We sought, among 9 crystals of space group Pmm2, one with a density of 8.817 g/cm³, within 0.300 g/cm³. The density was calculated for one candidate at a time, using PBEsol in VASP.

The table below lists the known mean atomic mass of each candidate.

\begin{tabular}{lr}
\hline
candidate & mean atomic mass (u) \\
\hline
TaCo5CuRu & 80.03 \\
TiAlRu6 & 85.16 \\
MnCrNi2As2 & 62.36 \\
HfTaCN & 96.36 \\
Sc7GaN8 & 31.03 \\
AlGaInSb3 & 96.13 \\
Al2In2As3P & 67.42 \\
In4SbAs2P & 95.23 \\
Cd3Ag3Sn2 & 112.28 \\
\hline
\end{tabular}

Guided by earlier results for crystals of space group Pmm2, candidates were chosen on the basis that a higher mean atomic mass mostly goes with a higher density among them. For AlGaInSb3, the first candidate, the calculated density is 5.190 g/cm³. Next, Cd3Ag3Sn2 was chosen for its higher mean atomic mass of 112.28 u, since the previous value was too low. It yields 9.025 g/cm³. No other candidates were needed, because this crystal meets the target of 8.817 g/cm³ within the tolerance.